Adjusting the pressure to reach a target change in volume per atom in Fe2GeP (P-6m2)

The task was to determine the pressure that brings the change in volume per atom of Fe2GeP (P-6m2) to −3.8 % within 0.2 %. I used PBE in VASP for this. The calculations can only be carried out at 2.5, 5, 7.5 and 10 GPa, so the answer is limited to these settings.

At 5 GPa, the first calculation gave −2.6 %. This value is too high. As one run does not show which way to go, I tried 2.5 GPa next, which gave −1.4 %. Drawing a straight line through the last two results, one arrives at about 7.5 GPa. The closest setting available is 7.5 GPa, and it gave −3.8 %. With this result the target is met within the tolerance, after three runs.